At what share of B replaced by Al does the volume per atom of BN (zinc blende) come to 9.277 Å³, to within 0.200 Å³? I looked for it with PBEsol, run in Quantum ESPRESSO 7.5. I can only run it at 0, 25, 50, 75 and 100 %.

The first run, at 0 %, gives 5.868 Å³. My first run sat at the very end of the available settings. Its value came out too low. So the search can only move in one direction. I ran 25 % next. The result is 6.970 Å³. A straight line through the last two runs reaches the target at about 77 %. The nearest available setting is 75 %, which gives 9.243 Å³. That is close enough to the target of 9.277 Å³, and I stopped there.